# Finding the pressure that gives MgCu2 (cubic Laves) the volume per atom we want

For MgCu2 (cubic Laves), we look for the pressure that brings the volume per atom to 13.27 Å³, within 0.08 Å³. Each run uses PBE in SIESTA. We can only run calculations at 0, 5, 10 and 15 GPa, so those are the settings we have to work with.

At 15 GPa, our first calculation gives 12.87 Å³. Right now we are too low. Here the physics helps: pressure lowers the volume per atom. That points us to 5 GPa, which gives 13.82 Å³. We take a linear estimate through the last two runs: about 10.8 GPa. The nearest available setting, 10 GPa, gives 13.31 Å³. We are within the tolerance now, so we can stop. In total it takes three runs.